The question to be answered is at which biaxial strain in the (0001) plane the volume per atom of GaAlN2 (P3m1) reaches 10.97 Å³, within 0.03 Å³. It is answered by calculations with PET-OMat-S in UPET. Calculations can be carried out at the following settings only: -3.6, -2.4, -1.2 and 0 %.

A first run is made at 0 %, and a value of 11.19 Å³ is obtained. It is known that stretching a crystal usually gives it more volume. With the current value too high, the setting is therefore moved to -2.4 %, and 10.77 Å³ is obtained. A straight line through the last two runs reaches the target at about -1.3 %. The nearest available setting is -1.2 %, which gives 10.98 Å³. This value is accepted, as it lies within the tolerance of the target.

In the table that follows, the runs are reproduced in the sequence in which they were carried out.

```
strain (%)  volume per atom (Å³)
0                          11.19
-2.4                       10.77
-1.2                       10.98
```